## Finding a crystal of chosen minimum direct gap among crystals of space group Imm2

Target: a minimum direct gap of 0.57 eV, within 0.10 eV, among 13 crystals of space group Imm2. Each candidate is calculated in turn using MS2 in VASP 6.6.1. Structures come from an earlier relaxation with PBEsol.

The mean atomic mass of each candidate is already known and is listed below.

```json
[
  {"candidate": "Si3Ge2", "mean atomic mass (u)": 45.9},
  {"candidate": "AlGaInAs3", "mean atomic mass (u)": 72.7},
  {"candidate": "Si3Ge", "mean atomic mass (u)": 39.2},
  {"candidate": "AlGaInSb3", "mean atomic mass (u)": 96.1},
  {"candidate": "SnSiO4", "mean atomic mass (u)": 35.1},
  {"candidate": "Al3In2As5", "mean atomic mass (u)": 68.5},
  {"candidate": "AlGaInP3", "mean atomic mass (u)": 50.7},
  {"candidate": "AlGa4AsP4", "mean atomic mass (u)": 50.5},
  {"candidate": "Si3Sn", "mean atomic mass (u)": 50.7},
  {"candidate": "BaSrZr2O6", "mean atomic mass (u)": 50.3},
  {"candidate": "SiGeO4", "mean atomic mass (u)": 27.5},
  {"candidate": "Si3Ge2Sn", "mean atomic mass (u)": 58.0},
  {"candidate": "MgZn2O3", "mean atomic mass (u)": 33.8}
]
```

For crystals of space group Imm2, earlier data link a higher mean atomic mass to a smaller minimum direct gap in most cases, and this steers the selection.

The first candidate is AlGaInP3, with a minimum direct gap of 1.94 eV. As the value is above the target, Al3In2As5 is chosen next for its higher mean atomic mass of 68.5 u. It yields 1.43 eV. Above target. Next is AlGaInAs3, whose mean atomic mass is higher, at 72.7 u. It returns 0.93 eV. The last result is too high, so a crystal with a higher mean atomic mass comes next: AlGaInSb3, at 96.1 u. It gives 0.55 eV. The search ends with this crystal, which meets the target after four runs.